Picking a crystal by its Debye temperature from crystals of space group Imm2

Which of 12 crystals of space group Imm2 has a Debye temperature of 237 K, within 10 K? The Debye temperature is calculated with PET-OMAD-S in UPET 0.3.1, one candidate at a time. The candidates and their mean nearest-neighbour distances, as obtained in earlier calculations:

| candidate | mean nearest-neighbour distance (Å) |
|---|---|
| Al2BP3 | 2.11 |
| MgCd2S3 | 2.47 |
| GaIn4As5 | 2.56 |
| W4SiGe7 | 2.65 |
| NbW2Mo | 2.73 |
| Al5SbAs4 | 2.48 |
| Si2Ge3Sn | 2.43 |
| Cd2HgSe2S | 2.59 |
| MgAl2In2CdS8 | 2.46 |
| Ti2WMoCN | 2.04 |
| Hg5TeSe4 | 2.66 |
| Hf2Ta2NbC5 | 2.23 |

In earlier results for crystals of space group Imm2, mean nearest-neighbour distances and Debye temperatures mostly move in opposite directions: a larger mean nearest-neighbour distance, a lower Debye temperature. The selection follows this trend.

First run: MgAl2In2CdS8, giving 319 K. The value exceeds the target, so the next candidate has a larger mean nearest-neighbour distance. Cd2HgSe2S, at 2.59 Å, gives 171 K. Linear estimate: mean nearest-neighbour distance ≈ 2.53 Å. Closest remaining candidate: GaIn4As5, at 2.56 Å. Result: 241 K. That is the crystal sought. Search complete after three runs.